This entry finds the biaxial strain in its plane at which the film height of TiSnS4 (single layer) reaches 2.836 Å, within 0.008 Å. Calculations with PBEsol in GPAW 26.7.0 supply each value. Runs are possible at 0, +1.2, +2.4 and +4.8 % only.

The search begins at 0 %, which yields 2.898 Å. The first result, from a setting at the end of the range, lies above the target. The remaining settings all lie on one side, and the search picks +1.2 % from them. This run returns 2.860 Å. A straight line through the last two runs reaches the target at about +2.0 %. The nearest available setting is +2.4 %, and it gives 2.822 Å. No available setting meets the target of 2.836 Å. It lies between the results for the neighbouring settings +1.2 % and +2.4 %, neither of which comes close enough. The nearer one, +2.4 %, gives 2.822 Å, and linear interpolation places the target near +2.0 %.